For GaIn3Se3S (single layer), the biaxial strain in its plane is sought at which the film height equals 5.099 Å to within 0.010 Å. The film height is calculated with LDA using VASP. Calculations could be carried out only at the following settings: -2.4, -1.2, 0, +1.2 and +2.4 %.

A first calculation was made at 0 %. It gave 5.198 Å. As the value is too high and the direction is not yet known, a second point was calculated at +2.4 %. The result was 5.094 Å. The target is thus met within the tolerance, and the search concludes.